Finding a target minimum direct gap among crystals that contain bismuth

The aim is to find, among 11 crystals that contain bismuth, one with a minimum direct gap of 1.88 eV, to within 0.10 eV. Candidates are calculated one after another with r2SCAN+D4, using VASP 6.6.1. All structures used here come from an earlier relaxation with PBEsol.

The mean atomic mass of each candidate is already known and is listed below.

| candidate | structure | mean atomic mass (u) |
|---|---|---|
| BiSb3Te4Se2 | Cm | 124.26 |
| AlBiO3 | R-3c | 56.79 |
| LiBiO3 | R-3c | 52.78 |
| NaBiSeS | R3m | 85.75 |
| Bi2SeO2 | I4/mmm | 105.79 |
| In3BiO6 | R3 | 64.94 |
| RbBiS2 | R-3m | 89.64 |
| KBiS2 | R-3m | 78.05 |
| Bi3Sb5 | R3m | 154.47 |
| AgBiS2 | R-3m | 95.24 |
| CdBiBrO2 | P2_1/m | 86.66 |

Among crystals that contain bismuth, a higher mean atomic mass has mostly gone with a smaller minimum direct gap in earlier results. The search uses this to pick candidates.

1. For CdBiBrO2, the first candidate, the result is 3.34 eV.
2. Above the target. Next is BiSb3Te4Se2, with a mean atomic mass of 124.26 u, which is higher. The calculation gives 0.22 eV.
3. Through the last two results a straight line suggests a mean atomic mass near 104.25 u. Bi2SeO2, at 105.79 u, is the nearest of the remaining candidates and gives 1.88 eV.

The result is within the tolerance. This is the crystal we were searching for.